**Finding a crystal with the wanted effective electron mass among crystals that contain lead**

Among 16 crystals that contain lead, we want one whose effective electron mass comes to 0.380 mₑ, within 0.020 mₑ. Calculations run one candidate at a time with PBEsol in VASP.

For each candidate, the minimum direct gap from earlier calculations is as follows.

| candidate | structure | minimum direct gap (eV) |
|---|---|---|
| Li8PbO6 | R-3 | 2.680 |
| Cd5PbSe3S3 | Cm | 1.177 |
| TiSnPb2O6 | Fm-3m | 2.573 |
| Tl2SnPbI6 | P4/mmm | 0.443 |
| Cd4Pb2Te3Se3 | P3m1 | 0.416 |
| Sn2Pb4Bi2O13 | Imm2 | 1.367 |
| Ta2Pb3O8 | C2 | 3.021 |
| ZrTi2Pb3O9 | P4/mmm | 1.592 |
| Mg4PbS5 | I4/mmm | 0.559 |
| Sr2HfPbO6 | C2/m | 2.250 |
| NbPb2SbO6 | Pmm2 | 1.067 |
| CaPb2O5 | C2/c | 0.462 |
| SiGe2PbO8 | Cmm2 | 0.760 |
| Sr2TiPbO6 | Fm-3m | 2.002 |
| Ba4Zr2SnPbO12 | I4/mmm | 1.302 |
| Mg5PbSe4S2 | Cm | 1.953 |

To pick the next candidate, it helps that in earlier results for crystals that contain lead, those with a larger minimum direct gap mostly had a larger effective electron mass.

1. First up is Cd4Pb2Te3Se3, with an effective electron mass of 0.230 mₑ.
2. Too low a value calls for a larger minimum direct gap. The candidate Cd5PbSe3S3, with 1.177 eV, is calculated next and gives 0.190 mₑ.
3. With Cd5PbSe3S3, the result went the wrong way despite the rule of thumb. The minimum direct gap is not the whole story, but we continue. To bring the value up, the next candidate is Sr2TiPbO6, whose minimum direct gap is larger at 2.002 eV. The result is 0.377 mₑ.

That matches the target of 0.380 mₑ, and the search ends after three runs.